Pressure needed for the target lattice parameter c of InN (wurtzite)

We look for the pressure at which InN (wurtzite) has a lattice parameter c of 5.635 Å, within 0.004 Å. All runs use PBEsol in VASP. At present, runs can be done only at 0, 1.5, 3 and 6 GPa.

At 0 GPa, the first run gives 5.716 Å. It is known that pressure usually shortens the lattice parameters. With the value too high, the next setting is 1.5 GPa, and it gives 5.695 Å. A straight line through the last two runs reaches the target at about 5.8 GPa. The nearest available setting, 6 GPa, gives 5.635 Å. The result meets the target of 5.635 Å within tolerance, and the search is complete.